## The strain along [100] under uniaxial stress at which Ru2Mo (C2/m) reaches a target volume per atom

Target: a volume per atom of 14.312 Å³ for Ru2Mo (C2/m), within 0.010 Å³, reached by adjusting the strain along [100] under uniaxial stress. Method: r2SCAN, in VASP 6.6.1. Calculations are available only at the following settings: 0, +1, +2 and +3 %.

Starting at 0 %, the result is 14.253 Å³.

The present result is too low, and stretching a crystal usually gives it more volume. This points to +1 % as the next setting. There the value comes out at 14.317 Å³.

The result lies close enough to the target of 14.312 Å³, and the search stops after two runs.